## A wanted minimum optical phonon frequency for H2C4SN (P2_1/c) by adjusting the pressure

The question is which pressure gives H2C4SN (P2_1/c) a minimum optical phonon frequency of 51.89 cm⁻¹, with a tolerance of 0.70 cm⁻¹. rVV10 calculations in the unnamed plane-wave code settle it. The available settings are 0, 2, 4 and 6 GPa. No other setting can be run.

The search begins at 0 GPa, with a result of 36.03 cm⁻¹. The search began at the limit of the available settings, and the result there was too low. With only one direction left open, the next run took 2 GPa and returned 45.11 cm⁻¹. The last two runs, joined by a straight line, point to about 3.5 GPa. At 4 GPa, the nearest available setting, the result is 50.27 cm⁻¹. The last step went the right way but not far enough, so 6 GPa comes next. It gives 53.90 cm⁻¹. The search ends without a match. The target of 51.89 cm⁻¹ lies between the results for 4 GPa and 6 GPa, which are adjacent settings, yet both miss the tolerance. Of the two, 4 GPa comes closest with 50.27 cm⁻¹. Linear interpolation puts the target near 4.9 GPa.